Finding a crystal with a given electronic permittivity among crystals that contain lanthanum

r2SCAN+D3(BJ) calculations in the unnamed code, done one candidate at a time, are used to find which of 11 crystals that contain lanthanum has an electronic permittivity within 0.070 of 5.279. The structures were not relaxed with the method used for these calculations. They come from an earlier relaxation with r2SCAN. Earlier calculations provide the band gap of all candidates, listed here.

| candidate | structure | band gap (eV) |
|---|---|---|
| Ca2LaTaO6 | C2/m | 3.948 |
| La4C4SO3 | Cm | 2.859 |
| LaYAl2O6 | Imm2 | 4.671 |
| LaCS | C2/m | 2.008 |
| LaNbO4 | I4_1/a | 4.669 |
| LaMg2TaO6 | C2/m | 3.685 |
| LaCO | C2/m | 3.390 |
| La2C2SO | Cm | 2.467 |
| LaNbS4 | I4_1/a | 1.583 |
| La4C4S3O | Cm | 2.281 |
| Ba2LaTaO6 | C2/m | 4.134 |

Among crystals that contain lanthanum, a larger band gap has mostly gone with a lower electronic permittivity in earlier results. This guides which candidate to try next.

Starting with LaCO, we obtain 4.339. Since the result is below the target, the next candidate should have a smaller band gap. We choose La2C2SO (2.467 eV), which gives 4.824. A linear estimate from the last two results places the target near a band gap of 1.601 eV. The nearest remaining candidate is LaNbS4 (1.583 eV), which yields 7.608. From a straight line through the two most recent results, the target corresponds to a band gap of about 2.323 eV. The closest remaining crystal is La4C4S3O (2.281 eV), with a result of 5.326. With this result inside the tolerance, the search stops here, after four runs.